## Tuning the volume per atom of AlGaB2N4 (Amm2) by strain along [001] under uniaxial stress

Calculations with MACE-MPA-0, run in MACE 0.3.16, were set up to find the strain along [001] under uniaxial stress at which the volume per atom of AlGaB2N4 (Amm2) reached 8.27 Å³, give or take 0.01 Å³. Only a fixed set of settings was available for the simulations: -2, -1, 0, +1 and +2 %.

A first calculation at 0 % yielded 8.33 Å³. With the current value too high, the search drew on a basic fact: stretching a crystal usually gives it more volume. Following it, the next run was made at -2 % and gave 8.27 Å³. That was close enough to 8.27 Å³, and the search ended after two runs.